Our aim is to tune the share of In replaced by Al until the mean nearest-neighbour distance of Ga5In3As8 (Cm) equals 2.461 Å within 0.002 Å, with every step computed using r2SCAN in VASP. The calculations, however, can only be carried out at 0, 33.3, 66.7 and 100 %, and at no other settings.

The search opens with a run at 0 %, and the result is 2.486 Å.

An extreme setting was used for the first run, and the value it produced is too high. This leaves settings on one side only, and the natural next step is 33.3 %. That run gives 2.471 Å.

From the last two points, a straight line hits the target at about 56 %. Running at 66.7 %, as close as the settings allow, yields 2.461 Å.

The result is close enough to the target value of 2.461 Å to fall within the tolerance, and the search is complete after three runs.